Finding a crystal with a chosen band gap among crystals that contain oxygen

Among 10 crystals that contain oxygen, we look for a band gap of 4.0 eV. Anything within 0.2 eV will do. The band gap comes from r2SCAN+D4 calculations in VASP, done for one candidate after another. Keep in mind where the structures come from. They were relaxed earlier with PBEsol. To guide the choice, we use the mean atomic mass. It is known for all candidates, as listed below.

\begin{tabular}{lr}
\hline
candidate & mean atomic mass (u) \\
\hline
Bi2SeO2 (I4/mmm) & 106 \\
LaAlO3 (cubic perovskite) & 43 \\
MgZnCd2O4 (Amm2) & 47 \\
LiSbSeO (R3m) & 56 \\
SiO2 (P4\_12\_12) & 20 \\
AlGaO3 (Cm) & 29 \\
AlGa3O6 (Cm) & 33 \\
AlGaIn2O4 (P-3m1) & 49 \\
BaAlBO3F2 (P-62c) & 33 \\
CsInO2 (P6\_3/mmc) & 70 \\
\hline
\end{tabular}

Here a rule from crystals that contain oxygen helps. As the mean atomic mass goes up, the band gap mostly goes down in these crystals. We choose accordingly. The first candidate is AlGa3O6. Its band gap comes out at 3.5 eV. With the result below the target, the search moved to AlGaO3, whose mean atomic mass is lower at 29 u, and obtained 4.0 eV. This crystal meets the target, 4.0 eV, and we stop after two runs.